For MoTeSe (single layer), the aim is a mean nearest-neighbour distance of 2.642 Å, within 0.001 Å. The biaxial strain in its plane is varied, and each setting is calculated with LAK in VASP. Runs can be carried out at 0, +0.5, +1 and +1.5 %, and at no other setting.

A first run at 0 % gives 2.630 Å.

So far the value is too low. The relevant fact is that stretching a crystal usually moves its atoms apart. Accordingly, +1 % is tried next. Its result is 2.638 Å.

A linear estimate based on the two most recent runs gives about +1.50 %. The nearest setting available is +1.5 %, and the result there is 2.642 Å.

With this value the target is reached within the tolerance. The search is complete.